Which of the films that contain hafnium has the wanted density of states near the Fermi level

Goal: among 9 films that contain hafnium, find one whose density of states near the Fermi level is 0.392 states/eV per atom within 0.020 states/eV per atom. Calculations use PBE in GPAW, one crystal at a time.

We already have the mean nearest-neighbour distance of every candidate from earlier calculations. The table shows them.

```
candidate        crystal structure                     film  mean nearest-neighbour distance (Å)
HfVGe(001)                  I4/mmm                   21.6 Å                                2.655
HfC(001)                         –   9 Å, Hf at the surface                                2.280
ZrHfZn2(110)                  P4mm                    4.3 Å                                2.786
HfNb2Si6(0001)                   –  13 Å, Hf at the surface                                2.608
HfTiSi2Ge2(100)                 C2                    6.6 Å                                2.627
HfN(001)                 rock salt                   11.4 Å                                2.231
ZrHfC2(001)                      –   9 Å, Hf at the surface                                2.291
HfSi(010)                     Pnma                    5.7 Å                                2.545
HfWO4(100)                   I-4m2                    8.1 Å                                1.962
```

Among films that contain hafnium, mean nearest-neighbour distance and density of states near the Fermi level mostly rise together: a larger mean nearest-neighbour distance tends to mean a higher density of states near the Fermi level. This guides our choice.

We calculate HfN(001) first and get 0.311 states/eV per atom. Since the result is too low, the next candidate has a larger mean nearest-neighbour distance: HfC(001), at 2.280 Å, giving 0.155 states/eV per atom. HfC(001) goes the wrong way, against the rule of thumb. The mean nearest-neighbour distance alone does not decide the result. Since the result is too low, the next candidate has a larger mean nearest-neighbour distance: HfSi(010), at 2.545 Å, giving 0.386 states/eV per atom. That matches 0.392 states/eV per atom. The search ends after three runs.